Goal: find the biaxial strain in the (11-20) plane at which CaZn2P2 (P-3m1) has an in-plane stress of −1.28 GPa within 0.20 GPa, using PET-OMAD-S+D3(BJ) calculations in UPET. Runs are possible only at -1.5, -0.75, +0.75 and +1.5 %.

At −1.5 %, the first run gives −2.63 GPa. So far the result is too low. Because more stretching needs more tensile stress, the search turns to +0.75 %. The run there gives 1.18 GPa. From the last two results, a straight line suggests roughly −0.70 %. The nearest choice is −0.75 %, which gives −1.28 GPa. The target of −1.28 GPa is met within the tolerance, and the search is complete after three runs.